## Which of the crystals that contain germanium reaches a given minimum direct gap

Among 12 crystals that contain germanium, the search looks for one with a minimum direct gap of 5.205 eV (within 0.200 eV). Each candidate is calculated separately with G0W0@r2SCAN in VASP. The calculations use structures that had first been relaxed with HSE06.

Below, the candidates are listed with their mean atomic mass, which did not need to be calculated for the search.

```
candidate         mean atomic mass (u)
HfGeN2O (Cc)                     59.03
SiGe (P6_3mc)                    50.36
SiGe (P-3m1)                     50.36
Si3Ge3N8 (C2)                    29.59
ZnGeS3 (R-3)                     46.84
Li8GeSnO8 (Amm2)                 20.83
MgGeO3 (R-3)                     28.99
SiGe5N8 (Pm)                     35.95
Ge2TeSe (R3m)                    87.96
ZnGeO3 (R-3)                     37.20
SiGe (P-6m2)                     50.36
Si3Ge3N8 (R3)                    29.59
```

Among crystals that contain germanium, earlier results suggest that the minimum direct gap mostly falls as the mean atomic mass rises. The search uses this to choose the next candidate.

The search begins with Ge2TeSe, which gives 0.731 eV. The last result is too low, so a crystal with a lower mean atomic mass is next: SiGe (P6_3mc), whose mean atomic mass is 50.36 u. It gives 1.520 eV. That is below the target. The next candidate therefore has a lower mean atomic mass: MgGeO3, at 28.99 u, which gives 6.868 eV. By a linear estimate from the last two results, the target corresponds to a mean atomic mass near 35.64 u. The closest remaining candidate is SiGe5N8 (35.95 u), which yields 4.631 eV. To bring the result up, the search picks a crystal with a lower mean atomic mass: Si3Ge3N8 (C2) (29.59 u). It gives 5.126 eV. The search stops here, since this crystal is the one that was looked for.